For Al2Ga2SnO8 (C2/m), which biaxial strain in the (001) plane gives a minimum direct gap of 2.595 eV, within 0.010 eV? I find out by running vdW-DF2 calculations in SIESTA 5.4.2. I took crystal structures that had already been relaxed with PBEsol. Keep in mind that the calculations cover just -1, 0, +1 and +2 %. Values in between were not computed.

Starting at +1 %, I obtain 2.712 eV. Too high, but from one point I do not know which way to move. A second run at 0 % gives 2.811 eV.

Drawing a straight line through the last two results, I expect the target near +2.2 %. I run the closest available setting, +2 %, and get 2.601 eV. That is within the tolerance, which ends the search.